**Adjustment of pressure to a target minimum direct gap in SrGeO3 (R32)**

This section determines, by calculation with HSE06@PBE in GPAW 26.7.0, the pressure that gives SrGeO3 (R32) a minimum direct gap of 3.860 eV to within 0.040 eV. The geometries on which these values rest were obtained by relaxation with PBE. At settings other than 0, 5, 10, 15 and 20 GPa, no runs could be done.

The first run, at 5 GPa, gives 3.263 eV. The value lies below the target. To establish the direction of change, a further run is made at 15 GPa, which yields 3.678 eV. Drawing a straight line through the two most recent results gives an estimate of about 19.4 GPa. At the nearest available setting, 20 GPa, the value is 3.843 eV. The result therefore agrees with the target of 3.860 eV within the tolerance, and no further run is needed.